## Searching crystals that contain sodium for a wanted linear thermal expansion coefficient at 300 K

Task: among 10 crystals that contain sodium, find one with a linear thermal expansion coefficient at 300 K of 14.2 ×10⁻⁶/K, within 0.8 ×10⁻⁶/K. Each candidate is calculated separately with PBEsol in VASP 6.6.1. Known from earlier calculations, the bulk modulus of each candidate is given in the following table.

\begin{tabular}{lrr}
\hline
candidate & structure & bulk modulus (GPa) \\
\hline
Cs2NaYF6 & Fm-3m & 37 \\
Na2In2SeS3 & Cm & 48 \\
Na2Te & antifluorite & 20 \\
Na2HF & P4/mmm & 36 \\
NaYO2 & R-3m & 88 \\
NaInO2 & R-3m & 99 \\
NaSnP & P6\_3mc & 34 \\
NaLi5Sb2 & P3m1 & 27 \\
Na8SeS3 & Pm-3m & 29 \\
Na2LiPb & F-43m & 20 \\
\hline
\end{tabular}

The choice is guided by earlier results for crystals that contain sodium, where a smaller linear thermal expansion coefficient at 300 K is mostly found together with a higher bulk modulus.

As a first candidate, Na2Te gives 26.8 ×10⁻⁶/K. That is too high, so the next candidate should have a higher bulk modulus: Na2In2SeS3, with 48 GPa. It gives 19.1 ×10⁻⁶/K. With the value above the target, NaYO2 is chosen for its higher bulk modulus of 88 GPa. It yields 14.9 ×10⁻⁶/K. That is within the tolerance, so this crystal is the answer, found after three runs.